The surface energy of films with (001) faces that contain arsenic and the closest match to a target

Among 13 films with (001) faces that contain arsenic, which one reaches a surface energy of 1.3 J/m² within 0.1 J/m²? PBEsol calculations in VASP test one candidate at a time.

The following table lists the mean nearest-neighbour distance for every candidate, taken from earlier calculations.

| candidate | crystal structure | film | mean nearest-neighbour distance (Å) |
|---|---|---|---|
| IrAs2(001) | P2_1/c | 8.5 Å | 2.38 |
| LuNi4As2(001) | P4_2/mnm | 5.6 Å | 2.37 |
| CdAs(001) | Pbca | 8.0 Å | 2.54 |
| LiCoAs(001) | P4/nmm | 12.1 Å | 2.43 |
| Co2SbAsSe2(001) | P2_1 | 5.8 Å | 2.30 |
| NaMgAs(001) | P4/nmm | 14.2 Å | 2.82 |
| InAs(001) | rock salt | 8.5 Å | 2.79 |
| BaNi2As2(001) | C2/m | 11.7 Å | 2.48 |
| AlAs(001) | rock salt | 13.1 Å | 2.58 |
| Ir2SbAsS2(001) | P2_1 | 17.7 Å | 2.38 |
| MgCuAs(001) | P4/nmm | 18.7 Å | 2.59 |
| Ga2AsP(001) | C2/m | 20.0 Å | 2.37 |
| Fe2As(001) | P4/nmm | 11.6 Å | 2.38 |

Earlier results for films with (001) faces that contain arsenic show that those with a larger mean nearest-neighbour distance mostly have a lower surface energy. This guides the choice among the candidates.

For the first candidate, MgCuAs(001), the surface energy comes out as 0.7 J/m².

Since the value lies below the target, IrAs2(001) is chosen next for its smaller mean nearest-neighbour distance of 2.38 Å. It yields 1.4 J/m².

This is the crystal that was looked for, and the search stops here.